The aim is a transverse strain of -0.27 % for Sc2CuSeS3 (P-6m2), within 0.05 %. The strain along [11-20] under uniaxial stress required is searched for with LDA in CP2K. No settings other than -1.5, -0.75, +0.75 and +1.5 % were considered in the runs.

Starting at -0.75 %, a value of 0.28 % is obtained.
So far the value is too high. +0.75 % is tried next, since a crystal that is stretched in one direction usually shrinks across it. It gives -0.25 %.
This is within the tolerance, and the search is ended.